The aim was to find which of 10 crystals of three elements had a density of 5.150 g/cm³, within 0.200 g/cm³. The density was calculated with PBEsol in the unnamed code for one candidate at a time.

The mean atomic mass of each candidate was already known and is listed in the following table.

```
candidate   structure  mean atomic mass (u)
Nb3Al2W3          R32                 110.5
In3CuAg          P3m1                 103.2
Zn3GeO4        P4/mmm                  41.6
InAlN2          P-6m2                  42.5
VPF              Cmmm                  33.6
Co3Ni2Si10       R-3m                  38.3
ZrAlC2           R-3m                  35.6
LiGaSe2         I-42d                  58.7
AlIn4N5           R3m                  55.6
Hf2GeN4         I-42d                  69.4
```

Among crystals of three elements, a higher mean atomic mass had been found mostly to go with a higher density in earlier results. The search made use of this trend.

For VPF, the first candidate, the calculated density was 3.950 g/cm³.

The value lay below the target, so the search moved to a higher mean atomic mass. For InAlN2, with 42.5 u, the calculation gave 5.605 g/cm³.

By a linear estimate from the two latest results, the target corresponds to a mean atomic mass of about 40.1 u. The closest remaining candidate, Zn3GeO4 at 41.6 u, yielded 6.504 g/cm³.

The result for Zn3GeO4 moved away from the target, contrary to the rule of thumb, which showed that the mean atomic mass was not the only factor. Being too high, the result led to the choice of ZrAlC2, a crystal with a lower mean atomic mass of 35.6 u, which yielded 5.224 g/cm³.

With this result the search was complete, as the crystal met the target.